We want the strain along [010] under uniaxial stress at which ZrTi4N5 (C2/m) has a volume per atom of 9.73 Å³, to within 0.01 Å³, and we find it with PBEsol calculations in the unnamed code. Runs are possible at -3, -2, -1 and 0 %, and at no other settings.

A first calculation at -3 % yields 9.68 Å³. With the current value too low, we can use a simple physical fact. Stretching a crystal usually gives it more volume. Following this, the search moves to -2 % and obtains 9.73 Å³. This is close enough to the target of 9.73 Å³, and the search stops.